The aim here is to find the pressure at which the density of TaVSe5 (Pm) reaches 6.2 g/cm³, within 0.1 g/cm³. This is done with calculations using PBE in VASP 6.6.1. No settings other than 0, 1, 2 and 4 GPa can be used in the calculations.

The first run, at 0 GPa, gives 5.5 g/cm³. The current result is too low. From physics it is known that pressure raises the density. Following this, the next run used 2 GPa and gave 6.2 g/cm³. This is within the tolerance of the target, so the search ends here.